# A target density among crystals that contain hafnium

Question: which of 11 crystals that contain hafnium has a density of 7.20 g/cm³, within 0.30 g/cm³? We calculate the density with SCAN in GPAW 26.7.0, one candidate at a time.

The table lists the known mean atomic mass of each candidate.

\begin{tabular}{lrr}
\hline
candidate & structure & mean atomic mass (u) \\
\hline
HfNiSi & half-Heusler & 88 \\
HfN & rock salt & 96 \\
HfO2 & fluorite & 70 \\
ZrHf & R-3m & 135 \\
Hf2Si2SO7 & Cm & 46 \\
HfSiO4 & Cmmm & 45 \\
CsKHfH6O6 & R3 & 30 \\
LuZrHf2 & Pmm2 & 156 \\
Hf2TaCN2 & Pm & 96 \\
HfRh3 & Cu3Au type & 122 \\
ZrHfO4 & Cmmm & 56 \\
\hline
\end{tabular}

Earlier results for crystals that contain hafnium show that those with a higher mean atomic mass mostly have a higher density. That guides the choice here.

1. First candidate: HfRh3. Its density comes out at 13.59 g/cm³.
2. Too high. So next a crystal with a lower mean atomic mass: HfSiO4, whose mean atomic mass is 45 u. It gives 7.39 g/cm³.

This is the crystal that was sought, with a value matching 7.20 g/cm³.